MgZnGeSnO6 (R3): finding the right pressure for a target mean nearest-neighbour distance

Looking for the pressure that puts the mean nearest-neighbour distance of MgZnGeSnO6 (R3) at 1.9486 Å to within 0.0008 Å, using PBEsol calculations in VASP. The available settings are limited to 0, 2, 4 and 6 GPa, and the answer must be sought among these.

Starting point 4 GPa, result 1.9431 Å. With the value too low and knowing that pressure usually brings the atoms closer together, we step over to 0 GPa. That run gives 1.9535 Å. From a straight line through the two latest results, the target should be near 1.9 GPa. At 2 GPa, the closest option, the result is 1.9483 Å. That matches 1.9486 Å within the tolerance. Search finished.